## Target density within crystals that contain sulfur

Target: a density of 3.9 g/cm³, within 0.1 g/cm³, among 12 crystals that contain sulfur. Candidates are run one by one with WC in Quantum ESPRESSO.

Known mean atomic masses of the candidates:

```
candidate	structure	mean atomic mass (u)
Zn3TeS2	P3m1	65
NaLiZnS2	I-4m2	32
Cd3TeS2	P3m1	88
Zr2SN2	P-3m1	49
NaSbS2	C2/m	52
ZrSO	half-Heusler	46
ZrTiS4	P-4m2	45
LaS	rock salt	85
Al2S3	R-3c	30
Cd6TeSe3S2	P3m1	92
Na2S	P6_3/mmc	26
CuCSN	P6_3mc	30
```

Guide for crystals that contain sulfur, from earlier results: a higher mean atomic mass mostly comes with a higher density.

For LaS, the first candidate, the result is 5.8 g/cm³. Too high. Next comes NaSbS2, with a lower mean atomic mass of 52 u, giving 3.9 g/cm³. This is the crystal that was sought, and the search ends.